## Searching crystals that contain sulfur for a crystal with a target density

The task was to identify, among 10 crystals that contain sulfur, a crystal with a density of 4.4 g/cm³ ± 0.1 g/cm³. I calculated candidates one by one using LDA in VASP. I list the candidates with their mean atomic mass, which was available before the search.

```
candidate        mean atomic mass (u)
RbLuS2 (R-3m)                    81.1
PbS (NiAs type)                 119.6
PbS (P6_3/mmc)                  119.6
PbS (P6_3mc)                    119.6
BaS (P6_3/mmc)                   84.7
CdS (wurtzite)                   72.2
ZrS (rock salt)                  61.6
Cu3SbS4 (I-42m)                  55.1
ZnS (P6_3/mmc)                   48.7
CdS (NiAs type)                  72.2
```

Earlier results for crystals that contain sulfur link the two properties: a higher mean atomic mass mostly means a higher density. I pick the candidate accordingly.

I began with RbLuS2, whose density I calculated as 5.5 g/cm³. To bring the value down, I picked ZrS, with a lower mean atomic mass (61.6 u), and got 6.0 g/cm³. Against the rule of thumb, ZrS moved away from the target. Since the mean atomic mass does not decide everything, I carried on. Since the value exceeds the target, I took ZnS, whose mean atomic mass is lower at 48.7 u. The result was 4.4 g/cm³. With this result inside the tolerance, I have found the crystal, after three runs.